Determination of the biaxial strain in the (001) plane at which HfTiO4 (C2/m) attains a given density

For HfTiO4 (C2/m), the density depends on the biaxial strain in the (001) plane. The aim is to find the setting that gives 5.68 g/cm³ within a tolerance of 0.02 g/cm³, and SevenNet-l3i5 calculations in SevenNet are used for this. The settings at which a calculation may be performed are restricted to 0, +1.5, +3 and +4.5 %.

A first run is made at 0 %, and a value of 5.97 g/cm³ is obtained. The next setting is fixed by the observation that stretching a crystal usually lowers its density. As the present value is too high, the run is made at +3 %. It gives 5.73 g/cm³. As the previous step was correct in direction but short of the target, the next run is made at +4.5 %, giving 5.61 g/cm³. The target of 5.68 g/cm³ cannot be met with the available settings. It falls between the results for the adjacent settings +3 % and +4.5 %, neither of which is close enough. The setting +3 % is the nearest, with 5.73 g/cm³. By straight-line interpolation, the target would be reached at about +3.6 %.